# Screening crystals that contain tungsten for a target formation energy

This search aimed to find, among 11 crystals that contain tungsten, one whose formation energy came within 0.0900 eV/atom of -1.0042 eV/atom. Each candidate was calculated in turn with PBEsol using Quantum ESPRESSO.

Before the search, the mean nearest-neighbour distance of every candidate was available from earlier work, and these values were tabulated as follows.

| candidate | mean nearest-neighbour distance (Å) |
|---|---|
| W4Mo3 (Fmm2) | 2.717 |
| Nb3WC4 (Pm-3m) | 2.209 |
| TaW4 (Fmmm) | 2.726 |
| ZrWN2O2 (Pc) | 1.980 |
| WAs (wurtzite) | 2.535 |
| V3WO8 (C2/m) | 1.936 |
| WMoO6 (Cmmm) | 1.897 |
| W2Si3Ge (Amm2) | 2.607 |
| Rh2W2C (R-3m) | 2.339 |
| NbW4 (I4/mmm) | 2.734 |
| PtWGe2 (Heusler) | 2.683 |

The choice was guided by earlier results for crystals that contain tungsten, in which a larger mean nearest-neighbour distance mostly went with a higher formation energy. The calculation for W2Si3Ge, the first candidate, gave -0.3217 eV/atom. This was too high, so a crystal with a smaller mean nearest-neighbour distance was tried next: Nb3WC4, with a mean nearest-neighbour distance of 2.209 Å. It gave -0.4287 eV/atom. To bring the value down, the search moved to a smaller mean nearest-neighbour distance: ZrWN2O2, with 1.980 Å, gave -1.8215 eV/atom. The closest value obtained was -0.4287 eV/atom, for Nb3WC4. The results up to that point, read together with the rule used to choose candidates, indicated that the wanted crystal would have a mean nearest-neighbour distance between 1.980 Å and 2.209 Å. Because no remaining candidate had a mean nearest-neighbour distance within that range, the search was concluded after three runs without a match.